Among 10 crystals of two elements, the aim is to find one with a maximum zone-centre phonon frequency without LO shift of 159.17 cm⁻¹, within 10.00 cm⁻¹, calculating one candidate at a time with PBE+D3(BJ) in Quantum ESPRESSO. The table below lists the mean nearest-neighbour distance of each candidate, taken from earlier calculations.

```
candidate  structure  mean nearest-neighbour distance (Å)
SnO           Pmn2_1                                 2.16
CsF        rock salt                                 3.02
LiHg       CsCl type                                 2.81
P2Se3           R-3m                                 2.55
BiI3           P-31m                                 3.09
BaCl2          P-62m                                 3.13
CdBr2           R-3m                                 2.79
InTe        P6_3/mmc                                 2.82
AgI           P4/nmm                                 2.89
CdCl2      CdI2 type                                 2.65
```

Earlier results for crystals of two elements show that those with a larger mean nearest-neighbour distance mostly have a lower maximum zone-centre phonon frequency without LO shift. This guides the choice among the candidates.

1. With AgI as the first candidate, the result is 122.68 cm⁻¹.
2. With the value too low, CdBr2 follows, having a smaller mean nearest-neighbour distance of 2.79 Å. It gives 158.04 cm⁻¹.

Since the result is close enough to the target of 159.17 cm⁻¹, this is the crystal sought, found after two runs.